This study searches 8 crystals that contain cadmium for a minimum direct gap of 2.113 eV within 0.050 eV. Each candidate is evaluated in turn with LAK as implemented in VASP. The calculations employ structures relaxed in advance with r2SCAN. Known values of the mean atomic mass for all candidates are summarised as follows.

| candidate | structure | mean atomic mass (u) |
|---|---|---|
| Be4CdSe2S3 | R3m | 40 |
| Ba2CdTe3 | Pnma | 128 |
| CdGeO3 | R-3 | 47 |
| Cd3SeS2 | P-3m1 | 80 |
| MgCdSe2 | P3m1 | 74 |
| Cd3Se2S | P3m1 | 88 |
| CdPb2S3 | Immm | 104 |
| Mg2CdWO6 | Imm2 | 44 |

Previous results for crystals that contain cadmium reveal an inverse correlation: those with a higher mean atomic mass mostly exhibit a smaller minimum direct gap. This informs the order of evaluation.

We begin with Cd3SeS2, for which the minimum direct gap is 1.295 eV.

Since the result lies below the target, the next candidate should have a lower mean atomic mass. The choice is Be4CdSe2S3 (40 u), giving 2.866 eV.

With the value too high, a higher mean atomic mass is sought, and MgCdSe2 (74 u) is selected. It returns 2.144 eV.

The target is reproduced within the tolerance, and this crystal is accordingly selected.